This search goes through 13 crystals that contain yttrium to find one with a maximum zone-centre phonon frequency without LO shift of 590.03 cm⁻¹, within 20.00 cm⁻¹. Candidates are calculated one by one with PBEsol, using the unnamed plane-wave code. Before choosing, we collect what is already known. Earlier calculations provide the mean nearest-neighbour distance for each candidate:

```
candidate,mean nearest-neighbour distance (Å)
Y3Mg2In (P-3m1),3.183
Y3Sc4GaN8 (Pmmm),2.260
Y2Sc2Si3 (P-6m2),2.622
LaYAl2O6 (Imm2),1.979
YSc4GaN6 (Cmmm),2.217
Y2CdS4 (spinel),2.588
YTaO4 (Cmc2_1),1.994
YVO4 (I4_1/amd),1.804
Y3Sc4AlN8 (Pmmm),2.231
Y2CO (R-3m),2.450
YScCO (P6_3mc),2.150
Y2ScInN4 (R3m),2.333
YScTa2O8 (C2),1.952
```

For crystals that contain yttrium, earlier results give a useful rule: when the mean nearest-neighbour distance is larger, the maximum zone-centre phonon frequency without LO shift is mostly lower. The choice below follows this rule.

The first candidate is YScTa2O8. Its maximum zone-centre phonon frequency without LO shift comes out as 803.59 cm⁻¹. This is too high, so the next candidate should have a larger mean nearest-neighbour distance. We take Y2ScInN4, whose mean nearest-neighbour distance is 2.333 Å. It gives 586.11 cm⁻¹. No further crystals need to be checked, because this result is within the tolerance. This crystal is the one that was looked for.